In this exercise, the pressure is varied until the volume per atom of Zr3TiO8 (Amm2) lies within 0.1 Å³ of 10.6 Å³. The volume per atom is calculated with SevenNet-0 in SevenNet. Runs can only be set up at the following settings: 0, 4, 8 and 12 GPa.

The first run, at 0 GPa, gives 11.4 Å³. So far the result is too high, and it is known that pressure lowers the volume per atom. The search therefore continues with 4 GPa and obtains 11.1 Å³.

Next, a linear estimate from the last two runs gives about 10.7 GPa, so the run is made at 12 GPa. It gives 10.6 Å³. The target of 10.6 Å³ is now met within the tolerance, and the search is complete.